# Biaxial strain in the (001) plane as a control on the minimum direct gap of Ti2SnPb3O9 (Pm)

The aim here is to find the biaxial strain in the (001) plane at which Ti2SnPb3O9 (Pm) attains a minimum direct gap of 2.366 eV, to within 0.010 eV. The minimum direct gap is computed with LDA+U in SIESTA. The structures used here had previously been relaxed with r2SCAN. It should be kept in mind that the calculations were restricted to 0, +0.75, +1.5 and +2.25 %.

At +2.25 %, the initial run returns 2.305 eV.

With the extreme setting already giving too low a value, the search can only proceed in one direction. The next run therefore uses +0.75 %, and the value it gives is 2.429 eV.

A linear estimate from the last two results places the target near +1.51 %. We therefore run at +1.5 %, the closest available setting, and obtain 2.365 eV.

With the result now inside the tolerance, the search ends. It required three runs in all.